At which biaxial strain in the (001) plane does the minimum direct gap of SiO2 (rutile) come to 5.31 eV, within 0.03 eV? This is determined below with PBEsol in VASP. The settings considered here are restricted to -2, -1, 0, +1 and +2 %.

At -1 %, a value of 5.49 eV is obtained.

The value is too high. To determine which way the setting should be changed, a further run is performed at 0 %, which gives 5.32 eV. The result is therefore sufficiently close to the target of 5.31 eV, and no further runs were needed.